We want to know at what biaxial strain in the (001) plane the band gap of SrTiO3 (cubic perovskite) comes to 2.059 eV, give or take 0.008 eV. To find out, we run r2SCAN in VASP. The settings we are able to run are 0, +1, +2 and +3 %, and no others.

The first setting is 0 %, which gives 2.226 eV. The first run used the setting at one end of the range, and its result was already too high. That leaves only the settings on one side, so the next run uses +2 %, which gives 2.112 eV. A straight line through the last two runs reaches the target at about +2.9 %. The nearest setting available is +3 %, which gives 2.064 eV. The result lies within the tolerance, which completes the search.